The band gap of SnSiO4 (C2) is to be brought to 2.88 eV, within 0.04 eV, by adjusting the pressure. Each setting is calculated with LDA using VASP. Calculations are available only at the following settings: 0, 1.5, 3 and 6 GPa.

At 0 GPa, the first run yields 2.98 eV. The search proceeds to 1.5 GPa and obtains 2.88 eV. This follows from the first run, made at the edge of the range, having returned too high a value, which left only one side to explore. This is within the tolerance, and the search ends after two runs.